Our target is a minimum direct gap of 1.634 eV for Ge5SnN8 (R-3m), within 0.020 eV. We vary the pressure and calculate each setting with PBEsol in CP2K 2026.2. All structures here are relaxed beforehand with LDA. Runs are available at 0, 2, 4 and 8 GPa and at no other setting, so the answer must be one of these.

A first calculation at 0 GPa gives 1.600 eV.

Our first choice is the setting at one end of the range, and the result is too low. Only one side is left to search. We continue with 4 GPa, which gives 1.758 eV.

The target lies between the results at 0 GPa and 4 GPa, so we run next at 2 GPa, between the two. It gives 1.681 eV.

Settings 0 GPa and 2 GPa are neighbours, and their results bracket 1.634 eV. Neither result is close enough. We report 0 GPa as the closest, at 1.600 eV, and a linear interpolation puts the target near 0.8 GPa.